I want to find the biaxial strain in the (0001) plane at which WSe2 (P6_3/mmc) has an in-plane stress of −6.65 GPa, within 0.60 GPa. For this I use LDA in VASP. My calculations are limited to the following settings: -2.4, -1.2, +1.2 and +2.4 %.

Starting at +1.2 %, I find 2.82 GPa.

The current result is too high. I use the fact that more stretching needs more tensile stress, so −2.4 % is the natural next step. It gives −6.47 GPa.

The result lies within the tolerance of the target, so I am done after two runs.